Aim: find which of 16 crystals of space group R3m that contain carbon has a density of 9.051 g/cm³, within 0.300 g/cm³. The density is calculated with PBEsol in SIESTA 5.4.2, one candidate at a time. Each candidate's mean atomic mass is already available:

| candidate | mean atomic mass (u) |
|---|---|
| Si8GeC | 31 |
| ZrSiC2 | 36 |
| Si3Ge4Pb2C | 80 |
| Zr2Hf2CN3 | 74 |
| NaCNO | 16 |
| HfTiCN | 63 |
| TaMoSiC | 79 |
| GePb5C4 | 116 |
| TiSiC2 | 25 |
| Ge4SnPb4C | 125 |
| TiVCN | 31 |
| Zr2Si3C5 | 33 |
| SiPbC2 | 65 |
| Nb2Si3C5 | 33 |
| ZrSi6Ge2C5 | 33 |
| SiSnC2 | 43 |

Guide for the search: in earlier results for crystals of space group R3m that contain carbon, the density is mostly higher where the mean atomic mass is higher.

The first candidate, ZrSiC2, gives 4.468 g/cm³.

Below the target. Next candidate: Si3Ge4Pb2C, with a higher mean atomic mass of 80 u. Result: 5.823 g/cm³.

The result is too low. Next is a crystal with a higher mean atomic mass: GePb5C4, with 116 u. It gives 8.973 g/cm³.

It meets the target of 9.051 g/cm³ within the tolerance. The search stops after three runs.